Among 13 crystals that contain silicon, one with a transverse speed of sound of 1.747 km/s within 0.080 km/s is sought. PET-OMat-S calculations in UPET 0.3.1 treat one candidate at a time. For every candidate the mean atomic mass is available beforehand:

| candidate | structure | mean atomic mass (u) |
|---|---|---|
| Lu2Pd2Si | P4/mbm | 118.17 |
| CoNi4Pt3Si8 | Pm | 68.98 |
| VPt2Si3 | Pmc2_1 | 87.56 |
| NbWSi | P-62m | 101.61 |
| Ni5Ru3Si2Ge2 | P3m1 | 66.51 |
| TiFe6Si6 | P6/mmm | 42.42 |
| Si14SnC | P-42m | 32.74 |
| ZrCrSiC | R3m | 45.83 |
| Pd3Pt2IrSi3 | Pm | 109.54 |
| HfTiMo2Si4 | Pm | 66.32 |
| YZnSiN3 | Cc | 37.40 |
| CoRuSiGe | Pm | 65.18 |
| HfTaSiC | R3m | 99.88 |

The candidates are crystals that contain silicon. Earlier results for crystals that contain silicon indicate that a higher mean atomic mass mostly comes with a lower transverse speed of sound, and this guides which candidate is tried. The first candidate is Ni5Ru3Si2Ge2, with a transverse speed of sound of 2.439 km/s. Above target, so a higher mean atomic mass is needed. VPt2Si3, at 87.56 u, gives 2.819 km/s. VPt2Si3 does not follow the rule of thumb, and the mean atomic mass evidently is not all that matters. The search goes on. The next candidate, Lu2Pd2Si, has a higher mean atomic mass of 118.17 u and gives 1.782 km/s. This matches the target of 1.747 km/s within the tolerance, so the crystal is the one looked for.